The task is set for SnSiO4 (Cmmm). At which biaxial strain in the (001) plane does its density come to 6.16 g/cm³, within 0.01 g/cm³? Calculations with LDA in CP2K are used to answer this. Only the settings -1.5, -1, -0.5 and 0 % are available for runs.

The starting point is −0.5 %. There, 6.11 g/cm³ is found. The present value is too low. The side to search is set by a known relation: stretching a crystal usually lowers its density. Accordingly −1.5 % is used. It yields 6.20 g/cm³. A straight line through the last two runs reaches the target at about −1.06 %. The nearest available setting is −1 %. It gives 6.16 g/cm³. The target of 6.16 g/cm³ is met at −1 %, with 6.16 g/cm³. All together, three runs were needed.